## Which of the crystals of space group Cm meets a target Debye temperature

Among 9 crystals of space group Cm, one with a Debye temperature of 343.0 K, within 10.0 K, is sought. Each candidate gets a separate PET-OMat-S calculation in UPET.

For each candidate, the volume per atom from earlier calculations is as follows:

| candidate | volume per atom (Å³) |
|---|---|
| Si10GePb | 22.0 |
| ZnCdCo2O4 | 13.4 |
| Al5Ni2Cu2Ir | 13.8 |
| Ta2NbAsO10 | 13.2 |
| GaIn2AsP2 | 25.6 |
| MnCo2NiB2 | 8.9 |
| MgZnCd6Se5S3 | 27.3 |
| Y3Al5N8 | 13.3 |
| In4NiAg6Au | 18.8 |

In earlier results for crystals of space group Cm, those with a larger volume per atom mostly have a lower Debye temperature. The choice of candidate follows this trend.

Candidate one is MnCo2NiB2, at 594.5 K.

Too high, so the search moves to a larger volume per atom and takes In4NiAg6Au (18.8 Å³), which yields 169.2 K.

A linear estimate gives a volume per atom of about 14.8 Å³ for the target. Among those left, Al5Ni2Cu2Ir with 13.8 Å³ is closest, and its value is 436.2 K.

The search closes here. From the results and the rule used to pick candidates, the wanted volume per atom lies between 13.8 Å³ and 18.8 Å³, and none of the untried crystals has a value in that range. Closest so far: Al5Ni2Cu2Ir, with 436.2 K.